# Screening crystals that contain copper for a target Young's modulus

Using MACE-MPA-0 in MACE, we calculate the Young's modulus of 14 crystals that contain copper one by one until we find a Young's modulus of 121.43 GPa within 8.00 GPa.

The volume per atom of every candidate is already known from previous calculations. The values are collected here:

| candidate | structure | volume per atom (Å³) |
|---|---|---|
| Sr3Cu2O5 | Immm | 14.39 |
| CdCuGeO4 | Pmc2_1 | 11.53 |
| Sc3CuTe2S3 | P-62m | 33.20 |
| FeCu | P4/mmm | 11.97 |
| Al5CuO8 | Pmna | 9.54 |
| In2CuAsSe2 | I-4m2 | 26.86 |
| AlGaCu2O4 | P-3m1 | 10.86 |
| CuAgSb2Se4 | Pmn2_1 | 26.38 |
| Co2NiCu | P4/mmm | 11.23 |
| Al8CoCu2Pt | C222 | 14.95 |
| Ti4Cu3Ir | P4/mmm | 14.63 |
| NaLiCu2O4 | P-1 | 11.08 |
| CaNiCuP2 | I-4m2 | 15.03 |
| TiCoCu2 | Pmmm | 12.76 |

Among crystals that contain copper, a larger volume per atom has so far mostly gone with a lower Young's modulus. This guides the choice of the next candidate. Our first candidate, Al5CuO8, gives 230.82 GPa. The value exceeds the target. Next is CuAgSb2Se4, with a larger volume per atom, namely 26.38 Å³. The calculation gives 32.69 GPa. As the value falls short of the target, the next candidate is chosen with a smaller volume per atom. This is CaNiCuP2 (15.03 Å³), which yields 126.56 GPa. That makes it the crystal we set out to find.